**Which pressure gives HfTiN2 (P4/mmm) the wanted lattice parameter c**

For HfTiN2 (P4/mmm), we vary the pressure and calculate the lattice parameter c with PET-OMAD-S in UPET until it meets 4.339 Å, within 0.002 Å. For this question, the workflow performs runs at 0, 2.5, 5, 7.5 and 10 GPa and at no intermediate setting.

Starting at 10 GPa, the calculation gives 4.314 Å.

The current result is too low, and pressure usually shortens the lattice parameters. The next run therefore uses 5 GPa and yields 4.339 Å.

With the result inside the tolerance around the target of 4.339 Å, the search finishes after two runs.